Screening crystals of three elements for a target band gap

The band gap of 9 crystals of three elements is to be calculated with MS2 in GPAW, one candidate at a time, until one meets 2.231 eV within 0.080 eV. The calculations start from structures that had already been relaxed with PBE. Each candidate's mean atomic mass, already known, appears in the table below.

| candidate | mean atomic mass (u) |
|---|---|
| In2Ge2O7 (Fd-3m) | 44.3 |
| Ga8As7P (Pm) | 69.6 |
| Al2GaP3 (Cmc2_1) | 36.1 |
| ZrTaSi2 (Pmm2) | 82.1 |
| ZrMnO3 (R3c) | 38.8 |
| Ba2SeS3 (P1) | 75.0 |
| In4B3P7 (Cm) | 50.6 |
| PbTiO3 (cubic perovskite) | 60.6 |
| Ti2AlCo (P4/mmm) | 45.4 |

For crystals of three elements, earlier results indicate that the band gap is mostly smaller where the mean atomic mass is higher, and the search made use of this.

The search starts with Ba2SeS3, for which the band gap is 1.658 eV. To raise the result, we choose a crystal with a lower mean atomic mass, PbTiO3 at 60.6 u, which gives 1.879 eV. A linear estimate from the last two results places the target near a mean atomic mass of 37.7 u, so we take ZrMnO3, the closest remaining candidate at 38.8 u, which yields 2.041 eV. With the result too low, the search moves to Al2GaP3, whose mean atomic mass of 36.1 u is lower, and obtains 2.198 eV. The search thus ends with this crystal as the one that was sought.